## The share of Mg replaced by Cd at which Mg5ZnO6 (C2/m) reaches a set formation energy

The task is to find the share of Mg replaced by Cd at which the formation energy of Mg5ZnO6 (C2/m) reaches −1.559 eV/atom, within 0.060 eV/atom. Calculations with MACE-MPA-0 in MACE answer this. Calculations are available only at 0, 40, 60, 80 and 100 %.

The search starts at 0 %. The result is −2.601 eV/atom.

The first run used an extreme setting. Its value was too low. Only settings on one side remain. The next run uses 40 %. It gives −1.986 eV/atom.

By a straight line through the last two results, the target lies at about 68 %. Of the available settings, 60 % is nearest. It yields −1.716 eV/atom.

The last two runs define a straight line. It meets the target at about 72 %. The next run is at 80 %, the nearest available setting, and gives −1.435 eV/atom.

The target is −1.559 eV/atom. It lies between the results of 60 % and 80 %, which are next to each other. Neither is close enough. The best available setting is 80 %, giving −1.435 eV/atom. Interpolating between the two gives about 71 %.